We wish to identify which of 11 crystals that contain barium comes within 0.7 Å³ of a volume per atom of 31.9 Å³. Each candidate is calculated separately in VASP with SOGGA.

Before we begin, we collect the known values of mean atomic mass for all candidates in a table.

```
candidate    structure  mean atomic mass (u)
BaTiSe3           P4mm                  84.4
Ba2ScBiO6          R-3                  62.5
BaW2O6           P-31m                  66.8
BaTiO3            P4mm                  46.6
Ba2LuRuO6        Fm-3m                  64.7
Ba2Ca2BiPS        I4mm                  89.5
BaWMoO6           P312                  57.0
BaMo2O6          P-31m                  47.2
BaTiO3             R-3                  46.6
Ba2Ca2BiSbS       I4mm                 102.5
BaSrScBiO6          R3                  57.5
```

It helps to know a trend seen in earlier results for crystals that contain barium: a higher mean atomic mass usually comes with a larger volume per atom. We rely on this trend when picking candidates.

To begin with, we calculate BaTiSe3 and find a volume per atom of 24.6 Å³.

This is too low, so we next choose a crystal with a higher mean atomic mass: Ba2Ca2BiSbS, whose mean atomic mass is 102.5 u. It gives 34.4 Å³.

Since the value is too high, the next candidate should have a lower mean atomic mass. We take Ba2Ca2BiPS (89.5 u) and find 32.2 Å³.

Its value matches the target of 31.9 Å³ within the tolerance, so this crystal is the one we sought.